## Films with (10-10) faces that contain oxygen: selection by ionisation energy

Among 13 films with (10-10) faces that contain oxygen, a crystal with an ionisation energy of 4.3 eV ± 0.2 eV is sought. Candidates are calculated one by one with HSE06@PBE in GPAW 26.7.0. All structures had been relaxed with PBEsol before these calculations.

Table: band gap of the candidates, from earlier calculations.

```
candidate          crystal structure                     film  band gap (eV)
CaMg3Zn2O6(10-10)                  –  10 Å, Ca at the surface           2.12
Mg2ZnO3(10-10)                 P-3m1                    5.2 Å           2.86
MgO(10-10)                  P6_3/mmc                   18.1 Å           4.70
SiO2(10-10)                   P3_221                   11.4 Å           4.50
MgZnO2(10-10)                   R-3m                    4.3 Å           2.52
Si5Se2O8(10-10)                    –   7 Å, Se at the surface           2.56
Mg4CdO5(10-10)                     –  14 Å, Cd at the surface           2.89
MgZn5O6(10-10)                  P31m                   14.6 Å           3.15
BaSr2O3(10-10)                 P-3m1                   12.8 Å           1.82
ZnO(10-10)                  wurtzite                    8.4 Å           2.68
SnO2(10-10)                   P3_121                    7.6 Å           2.84
Si5S2O8(10-10)                     –    7 Å, S at the surface           2.63
BeO(10-10)                  wurtzite                   14.0 Å           7.34
```

Trend for films with (10-10) faces that contain oxygen from earlier results: larger band gap, mostly higher ionisation energy. The search follows this trend.

Run 1: SiO2(10-10), ionisation energy 8.7 eV. Above target, so the next choice is BaSr2O3(10-10), with a smaller band gap of 1.82 eV. It yields 3.7 eV. A straight line through the last two results puts the target at a band gap of about 2.14 eV. Of the remaining candidates, CaMg3Zn2O6(10-10) comes nearest (2.12 eV). It gives 4.2 eV. This meets the target within the tolerance, and the search among the crystals ends here.